# Finding the biaxial strain in the (10-10) plane that gives La2O3 (P-3m1) a chosen volume per atom

We want to find the biaxial strain in the (10-10) plane at which La2O3 (P-3m1) has a volume per atom of 16.177 Å³, give or take 0.020 Å³. To get there we run r2SCAN+D4 calculations in VASP. The list of possible settings is short: -0.75, 0, +0.75 and +1.5 %. Nothing outside that list can be run.

At 0 %, our first calculation comes out at 16.242 Å³. The result is too high. It helps to recall that stretching a crystal usually gives it more volume. Following that, we try -0.75 %, which gives 16.136 Å³. The settings -0.75 % and 0 % are next to each other, and the target of 16.177 Å³ falls between their results. Neither is close enough. The better of the two is -0.75 %, giving 16.136 Å³. If we join the two results with a straight line, it reaches the target at about -0.46 %.